Calculations with r2SCAN in the unnamed plane-wave code, carried out for one candidate at a time, are used to find which of 9 crystals of space group R3c has an effective hole mass of 1.518 mₑ within 0.040 mₑ.

Values of band gap for the candidates, obtained in earlier calculations, are collected in the table below.

```
candidate  band gap (eV)
MgSiO3             6.443
GaInO3             2.442
ZrCdO3             3.207
AlGaO3             4.806
ScInC3N6           3.215
LiNbS3             1.095
GaInS3             0.827
LiNbO3             4.006
LiSbS3             0.686
```

Earlier results for crystals of space group R3c show that those with a larger band gap mostly have a larger effective hole mass. This trend guides the choice of candidates.

For the first candidate, ZrCdO3, the calculation gives 2.398 mₑ.

A result above the target calls for a crystal with a smaller band gap. The next candidate, LiSbS3 (0.686 eV), gives 0.807 mₑ.

The last two results, taken on a straight line, point to a band gap of about 1.813 eV. The closest remaining crystal, GaInO3 with 2.442 eV, gives 1.529 mₑ.

The result matches the target of 1.518 mₑ within the tolerance, so this is the crystal that was looked for.